**Looking for the right formation energy among crystals of four elements**

Here we search for a formation energy of -0.63 eV/atom, within 0.10 eV/atom, among 16 crystals of four elements. Candidates are calculated one at a time with PBE in CP2K. Before starting, here is the mean atomic mass of every candidate:

| candidate | structure | mean atomic mass (u) |
|---|---|---|
| Zr3TaSi2Ge2 | Fmmm | 82.01 |
| Ti3Nb3SnSb | R3 | 82.85 |
| HfNb3Si3Ge | Pm | 76.76 |
| TaGeSnC | P3m1 | 96.08 |
| Ga3In3Sb5N | Cm | 98.04 |
| ZrHfCo4Si4 | Cmmm | 61.78 |
| Ti2Si3Sn2C3 | R3m | 45.34 |
| MgZrB2O6 | R-3 | 23.31 |
| SrLi3GaTe4 | P-43m | 76.51 |
| Sr2Ni3CuAs4 | C222 | 71.46 |
| YAgPt2O4 | I4/mmm | 81.37 |
| HfTi2RuO8 | P422 | 41.94 |
| CoPtSiGe | Pmc2_1 | 88.68 |
| SiGe2SnO8 | P3 | 35.00 |
| La3Al2GaO9 | P-3m1 | 45.63 |
| CsLaTeSe | Pmm2 | 119.60 |

Earlier results tell us something useful here: among crystals of four elements, the formation energy is mostly higher when the mean atomic mass is higher. The choice of candidates follows this trend. Our first run is for La3Al2GaO9, which gives -3.01 eV/atom. The result is below the target. We therefore pick a crystal with a higher mean atomic mass, Ga3In3Sb5N (98.04 u), and get -0.03 eV/atom. A straight line through the last two results puts the target at a mean atomic mass of about 87.49 u. Of the remaining candidates, CoPtSiGe (88.68 u) comes nearest, and it gives -0.42 eV/atom. Fitting a straight line through the last two results, the target lies near a mean atomic mass of 83.64 u. So we try Ti3Nb3SnSb, with a mean atomic mass of 82.85 u, and obtain -0.25 eV/atom. The result for Ti3Nb3SnSb moved away from the target, against the rule of thumb. So the mean atomic mass is not all that counts. We continue the search. Since we are above the target, we move to a lower mean atomic mass and try Sr2Ni3CuAs4, with a mean atomic mass of 71.46 u. This gives -0.60 eV/atom. That is close enough to the target of -0.63 eV/atom, so the search ends with this crystal after five runs.